### Selection of crystals of space group P-3m1 by Debye temperature

The search seeks, among 9 crystals of space group P-3m1, one with a Debye temperature of 137.58 K to within 20.00 K, calculating each candidate in turn with PBEsol in Quantum ESPRESSO.

For each candidate, the mean nearest-neighbour distance from earlier calculations is as follows.

```
candidate  mean nearest-neighbour distance (Å)
TaNbC2                                    2.22
Li6I3N                                    2.46
Y3Ag2Ir                                   2.99
CaCd2As2                                  2.76
CaCd2P2                                   2.67
CaCd2Sb2                                  2.93
RbNa2                                     3.93
Pb6SeS5                                   2.96
Al3Rh2Ru                                  2.57
```

Candidates are selected according to a trend among crystals of space group P-3m1: earlier results show that a larger mean nearest-neighbour distance mostly goes with a lower Debye temperature.

1. Starting with Al3Rh2Ru, the result is 552.61 K.
2. To lower the result, RbNa2, with a larger mean nearest-neighbour distance of 3.93 Å, is calculated next: 87.96 K.
3. Too low, so the search turns to a smaller mean nearest-neighbour distance, choosing Y3Ag2Ir (2.99 Å), which gives 244.35 K.

No untried candidate has a mean nearest-neighbour distance between 2.99 Å and 3.93 Å, the interval in which the sought crystal is expected to lie according to the results so far and the rule guiding the search. The search therefore closed with RbNa2 as the closest case, at 87.96 K.